Our question concerns TiRu (CsCl type): for which biaxial strain in the (111) plane is its density equal to 8.40 g/cm³, within a tolerance of 0.02 g/cm³? We answer it by calculation, using CP2K with PBE. In the present case, a calculation can be run at 0, +1.2, +2.4 and +3.6 % only.

Our starting point is +1.2 %, which gives 8.30 g/cm³. Our result is too low, and we use what is known to decide the next step. As stretching a crystal usually lowers its density, the appropriate setting is 0 %. With it we obtain 8.41 g/cm³. This is within the tolerance of the target, so the search ends here after two runs. An interpolation between the runs suggests that the value of exactly 8.40 g/cm³ corresponds to roughly +0.11 %.